Aim: find the biaxial strain in the (0001) plane at which Sc3Al2N5 (R-3m) has a minimum direct gap of 1.433 eV, within 0.020 eV. Calculations with r2SCAN in VASP. The structures used here were first relaxed with PBE. Runs can be set up at -4.5, -3, -1.5 and 0 %. Intermediate settings are not possible.

The first calculation, at 0 %, yields 1.714 eV. The starting setting was the end of the available range, and its value was too high. The search can move in one direction only. Next: −1.5 %, giving 1.579 eV.

A straight line through the last two runs reaches the target at about −3.1 %. Nearest available setting −3 %: 1.427 eV. The target was 1.433 eV, and this result is within tolerance. Done.